Matching a desired effective hole mass within a set of crystals of space group P-3m1

This section shows how to search a set of 9 crystals of space group P-3m1 for an effective hole mass of 1.91 mₑ, within 0.06 mₑ. The effective hole mass of each candidate is calculated in turn with PBE in GPAW.

The following table gives the minimum direct gap for every candidate. These values were obtained in earlier calculations.

```
candidate  minimum direct gap (eV)
CeAg2As2                     0.484
SrMg2SnH8                    1.888
SiGeO4                       3.652
HgSnPb4S6                    0.387
BaLi2S2                      3.060
RbAgCl2                      2.588
CaMg2Sb2                     1.419
Na3ICl2                      2.979
Ba2MgF6                      5.576
```

For crystals of space group P-3m1, earlier results suggest a simple rule: where the minimum direct gap is larger, the effective hole mass is mostly larger as well. We let this rule guide the search.

To begin with, we calculate BaLi2S2 and find an effective hole mass of 0.68 mₑ.

The result lies below the target. We therefore turn to SiGeO4, which has a larger minimum direct gap of 3.652 eV, and obtain 1.92 mₑ.

With this result we have found the crystal we were looking for, and no further candidates need to be examined.